The task is to pick, from 11 crystals that contain sulfur, a crystal whose mean nearest-neighbour distance is 2.2994 Å, give or take 0.0100 Å. Each candidate is calculated in turn with vdW-DF3-opt1, using Quantum ESPRESSO.

To guide the search, we can use the mean atomic mass, which is known for all candidates. Here it is:

```
candidate          mean atomic mass (u)
SiS2 (rutile)                        31
Zr2TeSeS2 (P2/m)                     76
Cu2ZnSnS4 (I-4)                      55
Al2TeSeS (Cc)                        59
ZrTiS6 (Pm)                          41
ZnHg3S4 (P-43m)                      99
Sc2GeS (R-3m)                        49
InCd2CuS4 (I-42m)                    66
Cd2HgS3 (P3m1)                       87
Zr2PtS6 (P-31m)                      63
ZrSeS (P2/m)                         67
```

Earlier calculations on crystals that contain sulfur show a trend that guides our choice: crystals of this kind with a higher mean atomic mass mostly have a larger mean nearest-neighbour distance.

To begin, we calculate Zr2PtS6 and obtain a mean nearest-neighbour distance of 2.4637 Å. To bring the value down, a crystal with a lower mean atomic mass is needed. ZrTiS6, with a mean atomic mass of 41 u, gives 2.3037 Å. We can stop here: this crystal meets the target of 2.2994 Å.